Matching a target band gap within crystals that contain indium

Among 11 crystals that contain indium we look for a crystal whose band gap is 2.172 eV to within 0.090 eV. Each candidate is calculated separately with PBE0@PBE, using GPAW 26.7.0. The structures used here come from an earlier relaxation with LDA. The mean atomic mass of each candidate is known beforehand. The values are:

```
candidate          mean atomic mass (u)
Al2InP3 (P3m1)                    43.62
InAlN2 (P-6m2)                    42.45
Al2InSb3 (P3m1)                   89.01
GaInP2 (P3m1)                     61.62
Zn2AlGa2InO8 (Pm)                 38.57
Ga7InAs8 (P3m1)                   75.14
In5BN6 (P31m)                     55.75
Al2GaInN4 (I-4)                   36.82
AlIn3N4 (Cm)                      53.43
In2O3 (R-3c)                      55.53
Ga7InN8 (P3m1)                    44.68
```

For crystals that contain indium, earlier results suggest that a higher mean atomic mass usually comes with a smaller band gap, so the choice follows that trend.

The first candidate is In2O3. Its band gap comes out as 3.528 eV. The result is above the target. The next candidate should have a higher mean atomic mass, and Ga7InAs8 (mean atomic mass 75.14 u) gives 1.638 eV. The value is too low. Moving to a lower mean atomic mass, we calculate GaInP2, whose mean atomic mass is 61.62 u, and obtain 2.172 eV. With a result this close to 2.172 eV, this crystal is the one looked for, and the search is complete.